A target band gap among crystals that contain nitrogen

The aim is to find, among 12 crystals that contain nitrogen, one with a band gap of 0.81 eV, within a tolerance of 0.08 eV. The calculations use LDA in GPAW 26.7.0 and are done one candidate at a time. The structures used here are not relaxed with the same method. They were relaxed earlier with PBE.

Before the search, we already know the mean atomic mass of each candidate, as listed below.

```
candidate,structure,mean atomic mass (u)
Hf3Si3N8,Pm,52.27
Al3Ga3As5N,Pmm2,56.56
Hf5GeN8,I-4,76.94
AlGa2N3,P3m1,34.74
HfMo3N4,P4/mmm,65.30
Al4Ga4As5PN2,Cm,51.28
YScAlN3,I4mm,33.81
ZrTaNb4N6,P3m1,60.65
ZrSiGeN4,Pm,35.42
TaN,NiAs type,97.48
ScAlInN3,I4mm,38.13
HfTiN2,P4/mmm,63.59
```

In earlier results for crystals that contain nitrogen, the band gap was mostly smaller when the mean atomic mass was higher. The next candidate is chosen with this in mind.

The first candidate is ZrSiGeN4, whose band gap comes out at 1.73 eV. Since the result exceeds the target, the next choice is Al3Ga3As5N, whose mean atomic mass of 56.56 u is higher. It yields 0.41 eV. Drawing a straight line through the last two results, we expect the target near a mean atomic mass of 50.15 u. Al4Ga4As5PN2, with 51.28 u, is the nearest remaining candidate and gives 0.34 eV. Contrary to the rule of thumb, Al4Ga4As5PN2 takes us further from the target. The mean atomic mass clearly does not decide everything, and we carry on. Since the value falls short of the target, ScAlInN3 was taken next because of its lower mean atomic mass of 38.13 u. The result is 0.76 eV. That matches the target of 0.81 eV, so this crystal is the one sought.